The aim is to find the thickness of a hydrogen-capped film with (11-20) faces at which GeSiC2 (R3m) attains an electron affinity of 1.966 eV, to within 0.020 eV. Calculations with HSE06@PBE in GPAW provide the answer. Before these calculations, the crystal structures had been relaxed with PBEsol. Runs are available at 4.7, 6.3, 7.9 and 9.5 Å and at no other settings.

A first run at 4.7 Å returns 1.815 eV.

With the first run at the edge of the range and its value too low, every remaining candidate lies on one side. The search turns to 6.3 Å and obtains 1.970 eV.

The value now falls within the tolerance, which ends the search after two runs.